This entry tracks a search over biaxial strain in the (0001) plane for Al2GaInN4 (P3m1). The target is a band gap of 1.60 eV within 0.01 eV, and each run uses r2SCAN in VASP. The geometries used here come from an earlier relaxation with PBE. Available settings for the runs: -2, -1, 0, +1 and +2 %, and no others.

Run 1, at 0 %, comes out at 1.54 eV.

This falls short of the target, but a single result does not fix the direction, so the second calculation is placed at +2 %. It comes out at 1.60 eV. This meets the tolerance. Search finished.